**Looking for the right density among crystals that contain gallium**

We have 10 crystals that contain gallium and want the one with a density of 5.8 g/cm³, allowing 0.2 g/cm³. The density is calculated with r2SCAN+SOC in the unnamed plane-wave code for one candidate at a time. The table below lists the mean atomic mass of each candidate, which is already known.

```
candidate	mean atomic mass (u)
YGa2N3 (P2_1/m)	45
Mg2GaAgTe4 (I-42m)	92
Ga3InSb2AsP (Cm)	84
Ta2GaMo (Heusler)	132
ScGa2BN4 (P3m1)	31
Sc3GaN4 (Cmmm)	33
GaP (rock salt)	50
Ga3Au (Pm-3n)	102
AlGa3Bi3P (Pmm2)	112
GaCu2BSe4 (I-4)	65
```

For crystals that contain gallium, a higher mean atomic mass mostly goes with a higher density, according to earlier results. This helps us decide which candidate to try. First we calculate GaP and obtain 5.0 g/cm³. We need a higher result, which points to a higher mean atomic mass. GaCu2BSe4, with 65 u, gives 5.6 g/cm³. This is within the tolerance, so this crystal is the one we were looking for.